The aim here is to find the biaxial strain in the (110) plane that gives Rb2S (antifluorite) a density of 3.03 g/cm³ within 0.01 g/cm³. All calculations were done with PBEsol in SIESTA. Only -1.2, 0, +1.2 and +2.4 % can be used as settings.

The first run, at 0 %, gives 3.06 g/cm³. I found the value to be too high. As stretching a crystal usually lowers its density, the next setting to try was +2.4 %, and it gave 3.00 g/cm³. A straight line through the last two runs reaches the target at about +1.2 %. The nearest available setting is +1.2 %, which gives 3.03 g/cm³. This is within the tolerance of the target, so I stopped the search here.